At which share of Zn replaced by Cd does the mean nearest-neighbour distance of Zn5Te2Se2S (Cm) reach 2.570 Å, within 0.005 Å? Calculations with Stillinger-Weber in LAMMPS 22 Jul 2025 answer this. Runs could be performed at 0, 20, 60 and 80 % and at no other settings.

The first run, at 0 %, gives 2.463 Å. With the first run placed at the extreme end of the range and its result too low, the search could only move in one direction. 60 % was therefore tried next, giving 2.540 Å. A straight line through the last two runs reaches the target at about 83 %. The nearest available setting is 80 %, which gives 2.572 Å. That result is within the tolerance, and no further runs were needed.